Finding a target lattice thermal conductivity at 300 K in crystals that contain silicon

We search 12 crystals that contain silicon for one with a lattice thermal conductivity at 300 K of 49.8 W/(m K), within 8.0 W/(m K). Each candidate is calculated separately with PET-OMat-S in UPET. For each candidate, the Debye temperature is known from earlier calculations:

```
candidate,elastic Debye temperature (K)
SiO2 (P3_121),568.13
SiC (P6_3mc),1142.58
SiO2 (rutile),1129.81
SiC3 (P-4m2),1398.72
SiO2 (P3_221),574.00
Si3N4 (P6_3/m),925.44
MgSiO3 (R3c),953.15
Si3C5 (P-43m),1239.95
Si7Sn (P-4m2),480.12
Si4Sn (C2/m),424.42
TiSiC2 (R3m),647.84
Si7Ge (P-43m),559.87
```

For crystals that contain silicon, those with a higher Debye temperature mostly have a higher lattice thermal conductivity at 300 K. We use this to choose the next candidate.

We calculate Si3C5 first and get 199.8 W/(m K). Too high. Next is TiSiC2, whose Debye temperature is lower, at 647.84 K. The result is 86.0 W/(m K). The linear estimate is a Debye temperature of about 459.49 K. The closest remaining candidate is Si7Sn, at 480.12 K, which gives 36.5 W/(m K). From the last two results, a straight line gives about 525.18 K for the Debye temperature. We take Si7Ge (559.87 K) and get 62.9 W/(m K). The search ends without a match. The results so far and the search rule point to a Debye temperature between 480.12 K and 559.87 K. No untried candidate lies in that range. The closest result was for Si7Ge, at 62.9 W/(m K).